The aim was to find the biaxial strain in the (110) plane at which the mean nearest-neighbour distance of Cd2SiSnP4 (I-4) reached 2.369 Å, within 0.002 Å. Calculations with PBEsol in the unnamed code were used to answer this. Runs were possible only at the following settings: -2.4, -1.2, 0, +1.2 and +2.4 %.

The first run, at 0 %, gave 2.362 Å.
The current value was too low, and stretching a crystal usually moves its atoms apart. Accordingly, +2.4 % was chosen as the next setting. Its run gave 2.379 Å.
Following a straight line through the last two points, the target was expected at about +1.0 %. The next run, at +1.2 %, gave 2.370 Å.
The tolerance was met at this point, and the search ended.